This record follows a search through 12 crystals of three elements for a maximum zone-centre phonon frequency without LO shift of 684 cm⁻¹, within 20 cm⁻¹. Each candidate is calculated in turn with PET-MAD-S 1.6, using UPET. The table below lists the bulk modulus of each candidate, taken from earlier calculations.

```
candidate         bulk modulus (GPa)
Zr3Mo3Bi2 (R32)                147.4
Mg6Te5Se (P-3m1)                48.4
GaInSb2 (R-3m)                  53.4
TiMoSe4 (Imma)                  58.6
Ti3MoN2 (Imm2)                 205.7
TiTaSi2 (R-3m)                 139.3
Si2PbN4 (Pm)                   151.5
ZnCd2N2 (I4/mmm)               114.6
Ge4Pb7C3 (R3m)                  54.1
AlGa5As6 (R3)                   65.6
HfTa5C6 (P-3m1)                251.9
K6CdCl8 (Fm-3m)                 18.1
```

In earlier results for crystals of three elements, the maximum zone-centre phonon frequency without LO shift was mostly higher when the bulk modulus was higher. The next candidate is chosen with this in mind.

First we calculate K6CdCl8, which gives 202 cm⁻¹.

Since the value falls short of the target, Si2PbN4 was taken next because of its higher bulk modulus of 151.5 GPa. The result is 1011 cm⁻¹.

The last two results, joined by a straight line, suggest a bulk modulus of about 97.6 GPa. Among those left, ZnCd2N2 (114.6 GPa) is closest. The result is 670 cm⁻¹.

This crystal is the one the search was for. It took three runs to find it.